The aim was to find the biaxial strain in the (001) plane at which Si2GeSnO8 (Pm) attained a minimum direct gap of 1.92 eV within 0.02 eV. Calculations were performed with LDA in SIESTA 5.4.2. Structural relaxation had been performed beforehand with PBEsol. Only the settings -1.5, -0.75, 0, +0.75 and +1.5 % were available for the calculations.

The first run, at 0 %, gave 2.11 eV. The result exceeded the target. Since one run could not indicate the direction, a further run followed at -0.75 %, which gave 2.21 eV.

Drawing a straight line through the last two points gave an estimate of about +1.42 %. The nearest available setting was +1.5 %, which gave 1.93 eV. The result was accordingly accepted as matching the target of 1.92 eV, and the search was stopped.